The question here is at which biaxial strain in the (0001) plane the strain normal to the plane of InAs (wurtzite) reaches 0.478 %, within 0.100 %. We'll answer it with PBE calculations in VASP. Keep in mind that the choices are -2, -1, +1 and +2 %. We can't do a run at any other setting.

First try: +2 %, which gives -1.041 %. So far the result is too low. The physics helps here: a crystal that is stretched in a plane usually gets thinner across it. Following that, we pick -1 %, which comes out at 0.524 %. This result meets the target within the tolerance, and with two runs made, we're finished.